**Crystals that contain tin and their band gaps: finding the one we needed**

Here the task was to find, among 13 crystals that contain tin, a crystal with a band gap of 1.52 eV (tolerance 0.10 eV). We worked through them one by one with HSE06 calculations in PySCF. All the crystal structures had been relaxed beforehand with PBEsol, and those were the structures the calculations used.

What we knew going in was the mean atomic mass of each candidate, shown below.

```
candidate   structure  mean atomic mass (u)
GeSnTe2          R-3m                 111.6
ZrSnSe4           I-4                  87.6
SiSnS4            I-4                  45.8
ZnGe2SnN4          Cm                  48.2
ZrTiPd2Sn2      P-4m2                  98.2
Sc2ZnSnN4          Pm                  41.3
KSnP           P6_3mc                  62.9
SiGe4Sn          Imm2                  72.9
Ge3Sn            P3m1                  84.1
ZrSnO4           Cmmm                  45.7
ScZnAlSnN4         Pm                  39.0
Sr3SnO          Pm-3m                  79.5
SnPbO3           P4mm                  74.8
```

For crystals that contain tin, earlier results suggested that when the mean atomic mass was higher, the band gap was mostly smaller. That steered the choice.

1. The search began with ZrTiPd2Sn2, at 0.75 eV.
2. That was too low, so the next crystal had a lower mean atomic mass. It was Ge3Sn, with 84.1 u, and it gave 0.00 eV.
3. Against the rule, Ge3Sn ended up further from the target, a reminder that mean atomic mass was not everything. We carried on. With the result below the target, we chose SiSnS4, which had a lower mean atomic mass at 45.8 u, and got 3.21 eV.
4. A straight line through the last two results put the target at a mean atomic mass of about 66.0 u. Of the crystals left, KSnP came nearest, with 62.9 u, and it gave 1.54 eV.

So this crystal was the one, and the search ended.